Finding the strain along [100] under uniaxial stress that gives SiGe2Sn (P-4m2) a chosen mean nearest-neighbour distance

The aim is a mean nearest-neighbour distance of 2.4506 Å for SiGe2Sn (P-4m2), within 0.0008 Å, and the setting to vary is the strain along [100] under uniaxial stress. Each run is an LDA calculation in GPAW 26.7.0. Runs are possible at -3, -2, -1 and 0 %, and at no other settings.

At -1 % I obtain 2.4558 Å. Since the value is too high and stretching a crystal usually moves its atoms apart, I shift to -3 %. The result there is 2.4466 Å.

A straight line through the last two runs reaches the target at about -2.1 %. The nearest setting available is -2 %, which gives 2.4505 Å. So the target is met at -2 %, with 2.4505 Å, after three runs.